For Sb (R-3m), a density of 6.817 g/cm³ is targeted, with a tolerance of 0.005 g/cm³. The strain along [11-20] under uniaxial stress is varied, and each setting is calculated with PET-OMAD-S in UPET. The available runs cover the settings -2, -1, 0, +1 and +2 %. No other setting can be run.

At 0 %, the result is 6.793 g/cm³. The last result was too low. The correction follows from the fact that stretching a crystal usually lowers its density. The next run was made at -2 %. This gave 6.834 g/cm³. A straight line through the last two runs reaches the target at about -1.2 %. The nearest available setting is -1 %, which gives 6.815 g/cm³. This result lies within the tolerance, so the search ends here.

The table below lists every run described above, in the order in which it was made.

| strain (%) | density (g/cm³) |
|---|---|
| 0 | 6.793 |
| -2 | 6.834 |
| -1 | 6.815 |